Using r2SCAN in GPAW, we determine at which biaxial strain in the (110) plane the strain normal to the plane of SiGe7 (P-43m) comes to -0.443 %, within 0.090 %. Calculations are available only at the following settings: -2, -1, +1 and +2 %.

The first run, at -2 %, gives 0.970 %. Because a crystal that is stretched in a plane usually gets thinner across it, a result that is too high tells us which side to search on. The next run uses +1 % and gives -0.399 %. That result is close enough to the target of -0.443 %, and no further runs are needed.